Goal: find one of 10 crystals that contain cadmium with an effective electron mass of 0.135 mₑ, within 0.010 mₑ. Candidates are calculated one by one with PBE in VASP. Below is the band gap for each candidate. These values come from earlier calculations.

\begin{tabular}{lr}
\hline
candidate & band gap (eV) \\
\hline
Zn2Cd4Se3S3 (P3m1) & 0.595 \\
Zn3CdSe4 (Amm2) & 0.807 \\
MgCd3Se2S2 (Cmm2) & 1.182 \\
MnCd4Te5 (Imm2) & 0.463 \\
Mg4CdSe5 (R3m) & 1.633 \\
ZnCd5S6 (C2/m) & 0.563 \\
Zn5Cd5Se8S2 (Cm) & 0.641 \\
Mg2BeCd2Te5 (R3m) & 1.342 \\
CdHg3Sb4S8Cl4 (Pm) & 1.145 \\
ZnCd3TeSe3 (R3m) & 0.499 \\
\hline
\end{tabular}

In earlier results for crystals that contain cadmium, the band gap and the effective electron mass mostly rise together. A larger band gap points to a larger effective electron mass. This guides the search.

First candidate: MnCd4Te5. Result: 0.053 mₑ.

Below the target, so we move to a larger band gap. Zn3CdSe4 has 0.807 eV and gives 0.078 mₑ.

A straight line through the last two results puts the target at a band gap of about 1.591 eV. Among those left, Mg4CdSe5 comes nearest (1.633 eV). It gives 0.168 mₑ.

Linear estimate: a band gap of about 1.330 eV. Nearest remaining candidate: Mg2BeCd2Te5 (1.342 eV). Result: 0.132 mₑ.

This is the crystal the search looked for.